To find out at which pressure the lattice parameter a of NaLiMg2F6 (Amm2) equals 7.197 Å within 0.009 Å, a series of r2SCAN runs was made in VASP 6.6.1. Keep in mind that results exist only at 0, 2.5, 5 and 10 GPa.

A first calculation at 0 GPa comes out at 7.252 Å. So far the result is too high. We know that pressure usually shortens the lattice parameters, so the search moves to 5 GPa. That run gives 7.147 Å. The last two points, joined by a straight line, hit the target at about 2.6 GPa. At 2.5 GPa, the nearest setting on offer, the result is 7.195 Å. That is within the tolerance, so the search stops here.